Which of 14 films that contain antimony has a net spin moment per atom of 1.38 μB, within 0.05 μB? We compute the net spin moment per atom one candidate at a time with LDA in SIESTA. These calculations use structures relaxed with PBEsol. From earlier calculations, the candidates have the following densities of states near the Fermi level:

```
candidate,crystal structure,film,DOS within 0.2 eV of the Fermi level (states/eV per atom)
Cr3NiSb4(10-10),P-3m1,10.3 Å,0.65
Mn3BiSb2(10-10),–,"10 Å, Bi at the surface",0.79
Co2Sb(100),P4/nmm,9.3 Å,1.43
CrSb2(010),Pnnm,6.8 Å,0.72
Fe2Sb3P(010),–,"13 Å, P at the surface",0.65
NaMnSb(100),P4/nmm,10.8 Å,0.78
Mn2Sb(100),P4/nmm,5.8 Å,1.13
Mn3Sb2As(10-10),–,"10 Å, As at the surface",0.76
MnNiSb(110),half-Heusler,10.3 Å,0.37
Fe2Sb3As(010),–,"13 Å, As at the surface",0.67
Fe2SnSb3(010),–,"13 Å, Sn at the surface",0.68
MnSb(10-10),–,"10 Å, Sb at the surface",0.81
CaMn2Sb2(11-20),P-3m1,8.3 Å,1.02
Mn3Sb2P(10-10),–,"10 Å, P at the surface",0.84
```

Among films that contain antimony, a higher density of states near the Fermi level has mostly gone with a larger net spin moment per atom in earlier results. The choice follows this. The search begins with Fe2Sb3As(010), at 0.20 μB. Below the target, hence CaMn2Sb2(11-20) next, whose density of states near the Fermi level of 1.02 states/eV per atom is higher. Result: 1.39 μB. This lies close enough to the target of 1.38 μB, which makes this crystal the answer.